Among 9 crystals of space group P3m1, one is sought whose Fermi velocity is 8.448 ×10⁵ m/s, within 0.300 ×10⁵ m/s. Each candidate is calculated in turn, using optB88-vdW in SIESTA.

Below, the volume per atom of each candidate is given. All values stem from earlier calculations.

```
candidate  volume per atom (Å³)
CuAgPt                     15.2
Mn2AsBr                    22.7
Mn2PBr                     21.6
PtTeSe                     24.0
Si3C                       15.3
Mn2SbBr                    24.4
TiSeS                      21.1
AlCuAg                     15.4
In2CO                      17.4
```

The choice is guided by earlier results. For crystals of space group P3m1, those with a larger volume per atom mostly show a lower Fermi velocity.

The first candidate is PtTeSe. Its Fermi velocity comes out as 4.817 ×10⁵ m/s. The result is too low. The next candidate is TiSeS, with a smaller volume per atom of 21.1 Å³. It gives 2.836 ×10⁵ m/s. The result for TiSeS moved away from the target. This goes against the rule of thumb. So the volume per atom is not all that counts. The search goes on. Since the result is too low, the next candidate should have a smaller volume per atom. We take CuAgPt (15.2 Å³) and get 8.425 ×10⁵ m/s. The value is close enough to 8.448 ×10⁵ m/s. This crystal is therefore the answer.